We are given 12 crystals that contain strontium and need one with an elastic constant C44 of 16.14 GPa, to within 3.00 GPa. Candidates are calculated one by one using SevenNet-l3i5 in SevenNet 0.13.0.

From earlier calculations we already have the formation energy for every candidate:

\begin{tabular}{lr}
\hline
candidate & formation energy (eV/atom) \\
\hline
Ba2SrZr2Nb2O12 (R-3m) & -2.984 \\
Sr2HfSnO6 (P4/m) & -2.805 \\
SrCoNiAs2 (I-4m2) & -0.641 \\
SrZrI2 (P-3m1) & -0.701 \\
BaSrIN (R3m) & -1.122 \\
Sr2CaSn3O9 (P4/mmm) & -2.136 \\
Sr2ZrTiO6 (P4/mmm) & -3.146 \\
Ba2SrZr3O9 (P4/mmm) & -3.218 \\
SrAl2GaAs (P3m1) & -0.445 \\
Sr2HfRuO6 (P4/mmm) & -2.548 \\
SrSnF4 (R-3m) & -3.117 \\
SrHf2CdO6 (Fm-3m) & -2.828 \\
\hline
\end{tabular}

Earlier results for crystals that contain strontium show that those with a higher formation energy mostly have a lower elastic constant C44. This guides the choice of the next candidate.

Starting with Sr2HfRuO6, the calculation gives an elastic constant C44 of 67.08 GPa. To bring the result down, the search picks a crystal with a higher formation energy: SrZrI2 (-0.701 eV/atom). It gives 29.29 GPa. Too high, then. Next is SrAl2GaAs, whose formation energy of -0.445 eV/atom is higher, and it yields 15.65 GPa. Here we have found the crystal in question, and no further run is needed.